Which of 8 crystals of three elements has a band gap of 4.1 eV, within 0.2 eV? To answer this, candidates are calculated one after another with GLLB-SC in GPAW 26.7.0. All structures used here had first been relaxed with r2SCAN. For every candidate, the mean atomic mass is known beforehand, as shown below.

```
candidate,mean atomic mass (u)
KClO3 (R3m),24.5
AgReO4 (I4_1/a),59.7
SnSiO4 (Pmmm),35.1
ZnSiP2 (I-42d),38.9
Si2GeO6 (C2),25.0
Nb2SnO6 (P-3m1),44.5
HfPN3 (Amm2),50.3
AlIn2Sb3 (P3m1),103.7
```

Among crystals of three elements, a higher mean atomic mass has mostly come with a smaller band gap in earlier results. The search used this to decide which candidate to try. We start with AgReO4, which gives a band gap of 3.8 eV. Because this is too low, we move to a lower mean atomic mass and calculate HfPN3, whose mean atomic mass is 50.3 u. This gives 2.4 eV. The result of HfPN3 goes against the rule of thumb and lies further from the target, so the mean atomic mass does not explain everything. The search continues. Since the value is too low, the next candidate is SnSiO4, with a lower mean atomic mass of 35.1 u. Its result is 4.2 eV. The result matches the target of 4.1 eV within the tolerance, so this crystal is the one sought.